For ZrHfS4 (P2/m), we search for the biaxial strain in the (100) plane that gives a strain normal to the plane of -0.8 % within 0.1 %, calculating each setting with PBE+D3(BJ) in the unnamed plane-wave code. Keep in mind that calculations are available only at -2, -1, +1 and +2 %, so the answer has to be one of these settings.

We start at -2 % and obtain 0.7 %. So far the result is too high. Recall that a crystal that is stretched in a plane usually gets thinner across it. Following that, we try -1 % next and obtain 0.4 %.

Fitting a straight line to the last two results suggests +3.0 %. Rounding to the nearest available setting, we run +2 % and get -0.8 %. The result lies within the tolerance, and we are done.